For Pb2SeS (P4/mmm), the question is at which share of Pb replaced by Cd the volume per atom reaches 22.0 Å³, within 0.3 Å³. Calculations with PBEsol in VASP answer it one run at a time. The calculations can only be carried out at a fixed set of settings, namely 0, 25, 50, 75 and 100 %.

Starting at 0 %, the calculation returns 27.1 Å³.
The first run already used a setting at one end of the available range, and its result came out too high. That leaves only settings on one side to try, so the next run uses 50 %. It gives 24.2 Å³.
Still short of the target, we push on to 100 %. The run there yields 21.1 Å³.
Following a straight line through the latest two runs leads to roughly 85 %. At 75 %, the closest setting, the value is 22.5 Å³.
The search ends without a match. Between 75 % and 100 %, which sit next to each other among the available settings, the result passes through 22.0 Å³, but neither run lands close enough. Of the two, 75 % comes nearest, at 22.5 Å³. Interpolating in a straight line suggests the target would be reached at about 84 %.